### Adjusting biaxial strain in the (0001) plane to reach a chosen strain normal to the plane for TiAl3C3 (P6_3/mmc)

Aim: find the biaxial strain in the (0001) plane at which TiAl3C3 (P6_3/mmc) has a strain normal to the plane of -0.71 %, within 0.10 %. The runs use MACE-MPA-0 in MACE. Only -2, -1, +1 and +2 % are on offer as run settings.

A first calculation at -1 % comes out at 0.68 %. Because a crystal that is stretched in a plane usually gets thinner across it, and the current value is too high, +2 % is the setting to try next. It gives -1.35 %. A straight line through the last two runs reaches the target at about +1.1 %. The nearest setting available is +1 %, which gives -0.68 %. That is near enough to -0.71 %. Search finished after three runs.